# Exercise: screening crystals that contain bismuth for a target band gap

There are 11 candidates, all of them crystals that contain bismuth. We want one with a band gap of 2.809 eV, accurate to 0.100 eV. The calculations use WC, run in FLEUR MaX-R8.1. Before these calculations, all structures had been relaxed with r2SCAN. For all candidates, the mean atomic mass is known in advance. The values are as follows.

| candidate | mean atomic mass (u) |
|---|---|
| BiCl3 (P6_3/m) | 79 |
| Ba2TaBiO6 (R-3) | 76 |
| InAg4Bi (P-6m2) | 126 |
| LuAl2BiO6 (P4/mmm) | 53 |
| NiCu2Ag3Bi2 (R3m) | 116 |
| V3BiSb (R-3m) | 97 |
| Bi2SO2 (Pnnm) | 96 |
| ScAu2BiO4 (P-3m1) | 89 |
| LiBiO3 (R-3) | 53 |
| Ca4Bi2O (I4/mmm) | 85 |
| In4BiSbP2 (Pmm2) | 106 |

For crystals that contain bismuth, earlier results link the mean atomic mass to the band gap. A higher mean atomic mass mostly comes with a smaller band gap. The search follows this trend.

1. Step 1: calculate V3BiSb. The result is 0.000 eV.
2. That value is too low. A lower mean atomic mass should help, so we try LuAl2BiO6 (53 u). The result is 2.825 eV.

This is within the tolerance. So this crystal is the one we were looking for.